To identify a crystal with a formation energy of −2.25 eV/atom (tolerance 0.08 eV/atom) among 10 crystals that contain niobium, SevenNet-l3i5 calculations were run in SevenNet for one candidate at a time.

The mean atomic mass was already known for every candidate and is listed below.

| candidate | mean atomic mass (u) |
|---|---|
| NbVW2 (C2/m) | 127.9 |
| Li2TaNbO6 (P4/mmm) | 38.4 |
| TiTa3NbC5 (R3m) | 74.4 |
| NbInPb2O6 (P4/mmm) | 71.8 |
| LuNbO4 (P-4m2) | 55.3 |
| ScNbPb2O6 (Amm2) | 64.8 |
| TaNbO5 (P2_1/m) | 50.6 |
| Ti2TaNbO8 (Pm) | 41.5 |
| Ta2NbN3 (P-6) | 82.8 |
| Nb2PC (P6_3/mmc) | 57.2 |

For crystals that contain niobium, previous results indicated that a higher mean atomic mass was mostly accompanied by a higher formation energy. This trend was used to choose the next candidate.

1. Starting with TiTa3NbC5, we obtained −0.68 eV/atom.
2. As the last result was too high, the search moved to a lower mean atomic mass and took Ti2TaNbO8 (41.5 u), giving −2.79 eV/atom.
3. A linear estimate from the two most recent results put the target near a mean atomic mass of 49.9 u. The closest remaining candidate was TaNbO5, with 50.6 u, which yielded −2.68 eV/atom.
4. As the last result was too low, the search moved to a higher mean atomic mass and took ScNbPb2O6 (64.8 u), giving −2.25 eV/atom.

This crystal met the requirement, and the search ended after four runs.